# Determining the strain along [100] under uniaxial stress that yields a target band gap in K2S2ClO4F (Pm)

At which strain along [100] under uniaxial stress does the band gap of K2S2ClO4F (Pm) come to 1.736 eV, within a tolerance of 0.007 eV? Calculations with LDA, carried out in GPAW, are used to answer this. The crystal structures used in these calculations had previously been relaxed with PBEsol. Runs were possible at -3, -2, -1 and 0 % only, and the discussion below is confined to these settings.

The search begins at -1 %, where the result is 1.689 eV.

The result is too low. Since one run alone does not indicate the direction in which to proceed, a further calculation follows at -3 %, which yields 1.599 eV.

Drawing a straight line through the two most recent results, the target would be met at approximately 0.0 %. The calculation is therefore made at 0 %, the nearest available setting, and gives 1.733 eV.

As this value is within the tolerance of the target, the search is concluded, having required three runs in total.